### Finding the right pressure for a chosen lattice parameter a in SiC (P3m1)

At which pressure does the lattice parameter a of SiC (P3m1) reach 3.049 Å, within 0.002 Å? Calculations with PBEsol in VASP can answer this. Runs were possible at a fixed set of settings only. These were 0, 2.5, 5 and 7.5 GPa.

We start at 0 GPa. The result is 3.080 Å.
The current value is too high. Here the physics helps, since pressure usually shortens the lattice parameters. The next setting is therefore 5 GPa. It gives 3.058 Å.
Draw a straight line through the last two points. It reaches the target near 7.0 GPa. At 7.5 GPa, the nearest option, the result is 3.048 Å.
The target is reached, and the search ends after three runs.